Films with (110) faces: picking one by its surface energy

Among 10 films with (110) faces, we want the one that reaches a surface energy of 4.599 J/m², within 0.100 J/m². We compute the surface energy with PBEsol in VASP, one crystal after another. Here is the mean nearest-neighbour distance for each candidate, taken from earlier calculations.

| candidate | crystal structure | film | mean nearest-neighbour distance (Å) |
|---|---|---|---|
| AlSb(110) | zinc blende | 15.2 Å | 2.660 |
| AlAs(110) | zinc blende | 4.0 Å | 2.398 |
| W2MoSi6(110) | Fmmm | 3.9 Å | 2.384 |
| TiAlNiRu(110) | P4mm | 8.6 Å | 2.492 |
| AlFe3Co2(110) | P4/mmm | 5.9 Å | 2.391 |
| Y2Si2O7(110) | C2/m | 16.1 Å | 1.742 |
| CsBr(110) | CsCl type | 15.0 Å | 3.643 |
| NbAlRu2(110) | Heusler | 4.3 Å | 2.515 |
| SiN2(110) | Pa-3 | 7.9 Å | 1.583 |
| AlAgSe2(110) | I-42d | 4.2 Å | 2.398 |

For films with (110) faces, earlier results tell us something useful: when the mean nearest-neighbour distance is larger, the surface energy is mostly lower. So we let the mean nearest-neighbour distance steer the search.

We start with TiAlNiRu(110), and its surface energy comes out at 2.105 J/m². That is too low, so we pick a crystal with a smaller mean nearest-neighbour distance: Y2Si2O7(110), at 1.742 Å, which gives 1.045 J/m². For Y2Si2O7(110), the value drifts away from the target, which tells us mean nearest-neighbour distance is not the only thing that counts. We carry on with the search. Since we're below the target, we try SiN2(110), with its smaller mean nearest-neighbour distance of 1.583 Å. It gives 4.669 J/m². Here we find it: this is the crystal we are after.